To determine at which pressure the lattice parameter c of Ba2TiPbO6 (P4/mmm) comes to 8.153 Å (within 0.009 Å), we performed a series of PBE calculations with GPAW 26.7.0. Runs can be carried out only at 0, 2.5, 5 and 10 GPa, with no intermediate settings.

A first calculation at 5 GPa gives a value of 8.241 Å.

So far the value is too high. It is known that pressure usually shortens the lattice parameters, and the search therefore continues with 10 GPa, for which we obtain 8.158 Å. The result lies close enough to 8.153 Å to fall within the tolerance, and no further runs are needed.